We calculate the band gap of 9 crystals of space group Fmm2 one by one with rev-vdW-DF2 in VASP 6.6.1 until one lands within 0.1 eV of 1.0 eV.

The table below lists the formation energy of each candidate from earlier calculations.

| candidate | formation energy (eV/atom) |
|---|---|
| Sr2Pb2SO3 | −1.826 |
| B8AsN7 | −0.773 |
| NbTl3P2Cl2 | −0.443 |
| BN | −1.365 |
| Cr3InCl4O4 | −1.649 |
| Cd3Sn5Se8 | −0.268 |
| B8PN7 | −0.934 |
| B8SbN7 | −0.411 |
| InB2P3 | 0.199 |

Within crystals of space group Fmm2, a higher formation energy mostly means a smaller band gap, as earlier results show. This trend steers the selection.

We start with B8AsN7, which gives 1.8 eV.

That is too high, so the next candidate has a higher formation energy: Cd3Sn5Se8, at −0.268 eV/atom. It gives 0.0 eV.

A straight line through the last two results puts the target at a formation energy of about −0.549 eV/atom. The closest remaining candidate is NbTl3P2Cl2, at −0.443 eV/atom, and it gives 0.9 eV.

This crystal satisfies the target of 1.0 eV within the tolerance, and the search closes after three runs.